### Identification of a crystal with a given band gap among crystals of three elements

The aim is to identify, among 11 crystals of three elements, a crystal with a band gap within 0.100 eV of 5.865 eV. The band gap is obtained with MS2 in GPAW for a single candidate at a time. Structural relaxation preceded these calculations and was carried out with PBE. The candidates, together with their known mean atomic mass, are as follows:

```
candidate  structure  mean atomic mass (u)
Ba3PbO         Pm-3m                 127.0
AlPO4           P2_1                  20.3
SrGa2H2        P-3m1                  45.8
MgZnO2        Pmc2_1                  30.4
CdSiN2           R3m                  42.1
CsPbBr3         Amm2                 116.0
ZnCd3S4         P3m1                  66.4
NaLiS2      P6_3/mmc                  23.5
AgMo6S8          R-3                  62.7
LaNi2P2       I4/mmm                  63.6
ZrTi3O8           Pm                  30.2
```

For crystals of three elements, previous results indicate that the band gap is mostly smaller where the mean atomic mass is higher. The choice of the next candidate is based on this trend.

The search begins with LaNi2P2. Its band gap is calculated to be 0.000 eV. The value lies below the target. The search therefore turns to NaLiS2, whose mean atomic mass of 23.5 u is lower, and obtains 1.923 eV. As the result falls short of the target, the next candidate should have a lower mean atomic mass. AlPO4, with 20.3 u, gives 5.906 eV. This crystal is the one sought, and the search concludes after three runs.